Here there are 13 crystals that contain palladium, and the goal is the one whose maximum atomic spin moment comes to 3.74 μB, within 0.10 μB. Each candidate is calculated separately with PW91, using SIESTA 5.4.2. The crystal structures were relaxed beforehand with PBEsol, and these calculations start from those structures. Each candidate's density of states near the Fermi level is already known from earlier calculations, and the table below lists them:

| candidate | structure | DOS within 0.2 eV of the Fermi level (states/eV per atom) |
|---|---|---|
| CoPdPt | P3m1 | 1.038 |
| Fe2Co3Pd3 | R-3m | 0.959 |
| FeCoNiPd | Pmmm | 0.716 |
| NiPd | R-3m | 1.537 |
| CoNi6Pd | P4/mmm | 1.312 |
| Co3Pd | Pmmm | 0.989 |
| MnFeNiPd | P4mm | 0.647 |
| FePd3 | Cu3Au type | 0.721 |
| MnPdTe2 | P-3m1 | 0.470 |
| Fe2PdPt | Pmmm | 0.639 |
| Co6Pd | C2/m | 1.018 |
| Fe2CoNi4Pd | Pmmm | 0.601 |
| Ni3Pd | Cmmm | 1.612 |

Earlier results for crystals that contain palladium show that a higher density of states near the Fermi level mostly goes with a smaller maximum atomic spin moment, and we use that to pick the next candidate.

Our first pick is Co3Pd. It comes out at 1.79 μB. Since that is too low, MnPdTe2, with a lower density of states near the Fermi level of 0.470 states/eV per atom, is next. Result: 3.81 μB. That matches the target of 3.74 μB, so this is the crystal the search was after.